The target is a pressure of 1.4 GPa for GaSb (zinc blende), with a tolerance of 0.2 GPa. The setting varied is the biaxial strain in the plane normal to [001]. Each run uses PBEsol in the unnamed plane-wave code. Calculations could be carried out at -2.5, +0.5, +1.5, +2.5 and +3 % and at no other settings.

At +2.5 %, the calculation yields -1.3 GPa. The value obtained so far is too low. Since stretching a crystal lowers the pressure in it, the search moves to +0.5 %. This run gives -0.3 GPa. Fitting a straight line to the last two runs points to about -2.90 %. We take -2.5 % as the nearest option. The result is 1.5 GPa. The tolerance is met, and the search stops after three runs.